Determination of the biaxial strain in the (001) plane at which V2W2CN3 (Pmm2) attains a prescribed volume per atom

For V2W2CN3 (Pmm2), the biaxial strain in the (001) plane is sought at which the volume per atom equals 9.827 Å³ within a tolerance of 0.020 Å³. The calculations are done with optB88-vdW in VASP. Runs are possible at -1, 0, +1 and +2 %, and at no intermediate or other setting.

A first run is made at 0 %. It gives 9.674 Å³.

The result so far is too low, and since stretching a crystal usually gives it more volume, the setting +1 % is the appropriate next step. It gives 9.814 Å³.

This lies within the tolerance of the target value, and no further runs are needed.